For Li2CuBi (Heusler), the question is what pressure gives a volume per atom of 16.80 Å³, within 0.20 Å³. Runs at different settings were calculated in UPET with PET-MAD-S 1.6. It should be kept in mind that runs are possible only at 0, 4, 8, 12 and 16 GPa.

Starting at 4 GPa, the calculated value is 15.51 Å³.

The current result is too low. From physics it is known that pressure lowers the volume per atom. Following this, the next run used 0 GPa and gave 16.76 Å³.

This result is close enough to the target of 16.80 Å³, and the search stops after two runs.